Using GPAW at the PBEsol level, we looked for a crystal among 12 films with (001) faces whose ionisation energy is 7.499 eV, within 0.100 eV, one calculation at a time. The band gap of each candidate is already known from earlier calculations:

| candidate | crystal structure | film | band gap (eV) |
|---|---|---|---|
| SrWO4(001) | I4_1/a | 11.8 Å | 4.343 |
| MgSiO3(001) | C2/c | 9.8 Å | 3.077 |
| CaBr2(001) | Pnnm | 8.6 Å | 4.490 |
| PtS2(001) | Pnnm | 7.4 Å | 0.354 |
| CaMoO4(001) | – | 8 Å, O at the surface | 3.280 |
| BaCl2(001) | – | 9 Å, Cl at the surface | 5.268 |
| KSbO2(001) | C2/c | 6.9 Å | 1.880 |
| RbHgSe(001) | – | 7 Å, Rb at the surface | 0.983 |
| ZnO(001) | rock salt | 8.5 Å | 0.784 |
| RbH(001) | rock salt | 11.9 Å | 2.767 |
| LiI(001) | rock salt | 11.8 Å | 4.254 |
| NaZnF3(001) | Pnma | 5.4 Å | 3.882 |

Earlier results for films with (001) faces suggest that the ionisation energy is mostly higher where the band gap is larger, and the search uses this as a guide.

For PtS2(001), the first candidate, the ionisation energy is 4.737 eV. Since the value falls short, we chose CaMoO4(001), with a larger band gap of 3.280 eV, and obtained 7.439 eV. So this is the one, and the search is complete after two runs.